## The minimum direct gap across crystals with the wurtzite structure and a match to the target

Here is how I searched 8 crystals with the wurtzite structure for a minimum direct gap of 3.0 eV, to within 0.1 eV. Each candidate was calculated separately with r2SCAN+D3(BJ) in the unnamed code. The table below lists the mean nearest-neighbour distance of each candidate, which I took from earlier calculations.

```
candidate  mean nearest-neighbour distance (Å)
GaSb                                    2.6376
CdSe                                    2.6409
CdTe                                    2.8221
MgS                                     2.4373
CdS                                     2.5313
BP                                      1.9511
AlP                                     2.3603
AlN                                     1.8820
```

From what we already know about crystals with the wurtzite structure, a smaller minimum direct gap usually comes with a larger mean nearest-neighbour distance. That guided the next pick.

The first candidate was CdS. Its minimum direct gap is 1.7 eV. Too low. Next I took AlP, whose mean nearest-neighbour distance is smaller (2.3603 Å), and got 3.0 eV. So this is the crystal I was looking for, and I stopped after two runs.